Finding which of the 12 crystals of space group P-62m has a lattice parameter c of 3.7717 Å, within 0.0400 Å, meant calculating the candidates one after the other, which I did with LDA in the unnamed plane-wave code. For every candidate the mean atomic mass was already available, as the table below shows.

```
candidate  mean atomic mass (u)
CoAs6Te2                   84.9
CoSb6S2                    94.8
CoPdSi                     64.5
PdIrSi                    108.9
PdPtSi                    109.9
TaN                        97.5
NiPdSi                     64.4
NbN                        53.5
Pd2Si                      80.3
TaC                        96.5
CoP6Te2                    55.6
CoSb6Te2                  116.1
```

Since earlier results for crystals of space group P-62m show that a higher mean atomic mass mostly comes with a larger lattice parameter c, I let this guide the choice.

For TaC, the first one I calculated, the result was 2.9743 Å. To bring the value up, the next candidate needed a higher mean atomic mass, so I took PdPtSi (109.9 u), which gave 3.5548 Å. On a straight line through the previous two points the target falls at a mean atomic mass of about 114.9 u. Taking the nearest candidate left, CoSb6Te2 (116.1 u), gave 3.8880 Å. We have now finished three runs without finding a suitable crystal. Taken together, the search rule and the results suggest a mean atomic mass somewhere between 109.9 u and 116.1 u, with 3.7717 Å as the value we were after, but there is no candidate left to try in that range. For reference, the closest value came from CoSb6Te2, which gave 3.8880 Å.